GaS (single layer): the biaxial strain in its plane at which a target mean nearest-neighbour distance is reached

The question is at which biaxial strain in its plane the mean nearest-neighbour distance of GaS (single layer) reaches 2.3539 Å, within 0.0020 Å. It is answered by r2SCAN+D4 calculations in VASP 6.6.1. Runs may be carried out at -1.2, 0, +1.2 and +2.4 %, and at no other settings.

The search is started at +1.2 %, where 2.3422 Å results. It is known that stretching a crystal usually moves its atoms apart. With the current value too low, the search was therefore moved to +2.4 %, which gave 2.3552 Å. The result lies close enough to the target, and no further runs are needed. In total, two runs were made.